A search over biaxial strain in the (111) plane for the wanted volume per atom of PbSe (rock salt)

Take PbSe (rock salt). We change its biaxial strain in the (111) plane until the volume per atom is 30.087 Å³, within 0.030 Å³. The calculations are MACE-MPA-0, done in MACE. There are runs at -1, -0.5, 0, +0.5 and +1 %. Those are the only settings we can use.

We start at 0 %. The result is 30.216 Å³.

Right now we are too high. From physics, stretching a crystal usually gives it more volume. So the next run should use -0.5 %. That run gives 30.076 Å³.

This meets the target 30.087 Å³ within the tolerance. No more runs are needed.